# WSiSn2O8 (R3m): finding the pressure that gives the wanted lattice parameter a

The lattice parameter a of WSiSn2O8 (R3m) should come to 5.867 Å (tolerance 0.004 Å). The pressure is varied, and each setting is calculated with WC in SIESTA. Calculations are limited to 0, 0.5, 1 and 2 GPa.

Run 1, at 0 GPa, yields 5.906 Å.

So far the value is too high. Known from physics: pressure usually shortens the lattice parameters. Next run uses 0.5 GPa and gives 5.886 Å.

The last two runs, joined by a straight line, put the target near 0.98 GPa. Next is 1 GPa, the nearest available, with 5.866 Å.

This meets the target of 5.867 Å. Search ends.